## A search over crystals that contain palladium for a given volume per atom

Which of 11 crystals that contain palladium has a volume per atom of 12.81 Å³, within 0.30 Å³? The volume per atom is calculated for one candidate at a time, with SevenNet-0 in SevenNet 0.13.0. The mean atomic mass is already known for each candidate and is listed below.

\begin{tabular}{lrr}
\hline
candidate & structure & mean atomic mass (u) \\
\hline
Al4Ni3Pd & P4/mmm & 49 \\
Cu3Au4PdSn4 & C2/m & 130 \\
CoPd2PtSi4 & Pm & 72 \\
CrFePdPt & Pmm2 & 102 \\
Co3PdSiGe & Pm & 64 \\
PdBi & Cmc2\_1 & 158 \\
PdPt & R-3m & 151 \\
Pd2SiGe & Pmc2\_1 & 78 \\
Ni3Pd2Pt3 & P4mm & 122 \\
Ta2PdO6 & Cmmm & 63 \\
Pd8Mo & I4/mmm & 105 \\
\hline
\end{tabular}

In earlier results for crystals that contain palladium, the mean atomic mass and the volume per atom mostly rise together: a higher mean atomic mass goes with a larger volume per atom. This is used to select the next candidate.

1. Starting with CoPd2PtSi4, the volume per atom is found to be 14.45 Å³.
2. Too high. We move to a lower mean atomic mass and take Al4Ni3Pd, whose mean atomic mass is 49 u. The result is 12.68 Å³.

The result falls within the tolerance, and the search among the crystals stops here after two runs.